To find which of 9 crystals of space group R3m that contain sulfur reaches a minimum direct gap of 2.2 eV within 0.1 eV, the candidates are calculated one by one with PBEsol in Quantum ESPRESSO.

From earlier calculations, the formation energy is available for every candidate. These values appear in the table that follows.

\begin{tabular}{lr}
\hline
candidate & formation energy (eV/atom) \\
\hline
CsS3F & -0.66 \\
Zn3Be2Se2S3 & -0.79 \\
MgZn3S4 & -0.96 \\
MgZn3Se2S2 & -0.88 \\
CsS3I & -0.36 \\
CsS3Br & -0.42 \\
Zn5Cd2Te6S & -0.39 \\
CsS3Cl & -0.41 \\
ZnHg2PbS4 & -0.33 \\
\hline
\end{tabular}

Within crystals of space group R3m that contain sulfur, earlier results show that the minimum direct gap is mostly smaller where the formation energy is higher. This tendency guides the selection.

For ZnHg2PbS4, the first candidate, the minimum direct gap comes out as 0.5 eV.

With the value too low, MgZn3S4 follows, having a lower formation energy of -0.96 eV/atom. It gives 2.2 eV.

With this result inside the tolerance, the search among crystals ends after two runs.